Among 9 crystals that contain manganese, we want one with a maximum atomic spin moment of 3.744 μB, accepting a deviation of up to 0.060 μB. The candidates are run one by one with PBEsol in Quantum ESPRESSO 7.5.

We start from the volume per atom of each candidate, which earlier calculations provide:

| candidate | structure | volume per atom (Å³) |
|---|---|---|
| MnNi2Pt | Pmm2 | 12.3 |
| Ba2Mn2Se2OF2 | I4/mmm | 19.2 |
| La2HfMnO6 | P4/mmm | 12.6 |
| Mn3CuO4 | R-3m | 10.0 |
| MnZnTe2 | Cm | 28.6 |
| Mn3In2Ru3C2 | Pmmm | 12.7 |
| MnInF4 | P-43m | 17.9 |
| MnCoPt2 | P3m1 | 13.6 |
| MnGaPd2 | Heusler | 14.2 |

For crystals that contain manganese, previous results suggest that the volume per atom and the maximum atomic spin moment tend to rise together: a larger volume per atom mostly means a larger maximum atomic spin moment. The search makes use of this.

1. The first candidate is Ba2Mn2Se2OF2, and its maximum atomic spin moment comes out as 3.837 μB.
2. Since the value is too high, we picked MnInF4, which has a smaller volume per atom of 17.9 Å³. The result is 3.749 μB.

This crystal is the one we were looking for, so the search stops here.